### The pressure required for a set density in AlGa2InO6 (R3)

For AlGa2InO6 (R3), the density depends on the pressure. Using PBEsol in VASP 6.6.1, we search for the pressure that gives 6.39 g/cm³, within 0.01 g/cm³. Consider only 0, 2, 4 and 6 GPa, since runs at any other setting are not possible here.

The first run, at 0 GPa, gives 6.22 g/cm³.

The current result is too low. It is known that pressure raises the density. The search therefore moves to 2 GPa, which gives 6.28 g/cm³.

Drawing a straight line through the last two results puts the target near 5.7 GPa. The closest setting available is 6 GPa. It gives 6.39 g/cm³.

The value is accepted. In total, three runs were made.